Our question: which of 11 crystals of space group P4_12_12 has a mean nearest-neighbour distance of 1.6019 Å, within 0.0300 Å? We calculate the mean nearest-neighbour distance for one candidate at a time, with r2SCAN in VASP.

We already know the mean atomic mass for every candidate. Here it is:

```
candidate  mean atomic mass (u)
LiAlO2                    16.48
LiScO2                    20.97
TeO2                      53.20
SiO2                      20.03
GeS2                      45.58
GeTe2                    109.28
GeO2                      34.88
HgP4                      64.90
PbF2                      81.73
CdP4                      47.26
SiTe2                     94.43
```

In earlier results for crystals of space group P4_12_12, mean atomic mass and mean nearest-neighbour distance mostly rise together. So we pick candidates by their mean atomic mass.

1. We begin with HgP4. Its calculated mean nearest-neighbour distance is 2.2777 Å.
2. Since the value exceeds the target, the next candidate should have a lower mean atomic mass. This is SiO2, at 20.03 u, which yields 1.6123 Å.

So this is the crystal that matches the target of 1.6019 Å. The search ends.